Tuning the band gap of BN (zinc blende) by thickness of a film with (110) faces

This section describes a search for the thickness of a film with (110) faces that brings the band gap of BN (zinc blende) to 2.50 eV, with a tolerance of 0.08 eV. All runs use PBE in SIESTA. Only the settings 3.8, 6.4, 9 and 11.5 Å are available for runs.

At 3.8 Å, a value of 0.52 eV is obtained in the first run.

Because the first run was placed at the end of the available range and its value was too low, the search is restricted to the settings on one side. The next run uses 9 Å, and 2.31 eV is obtained.

Moving on in the same direction, a run at 11.5 Å is made, giving 2.50 eV.

The search therefore ends, the target of 2.50 eV having been reached within the tolerance after three runs.

The runs described in this section are collected below in the sequence in which they were made.

| thickness (Å) | band gap (eV) |
|---|---|
| 3.8 | 0.52 |
| 9 | 2.31 |
| 11.5 | 2.50 |